**Finding the thickness of a film with (101) faces at which Zr2Si (I4/mcm) reaches a target mean nearest-neighbour distance**

At what thickness of a film with (101) faces does Zr2Si (I4/mcm) reach a mean nearest-neighbour distance of 2.723 Å, within 0.002 Å? Calculations with PET-OMat-S in UPET can answer that, as follows. Only the following settings can be run: 4.1, 6.2, 8.2 and 10.3 Å.

I started at 10.3 Å, which gives 2.733 Å.

At an end of the range, the first value was too high. There is nothing further out to try, so the search steps inward to 8.2 Å, where the value is 2.723 Å.

This result is close enough to 2.723 Å, and the search ends after two runs.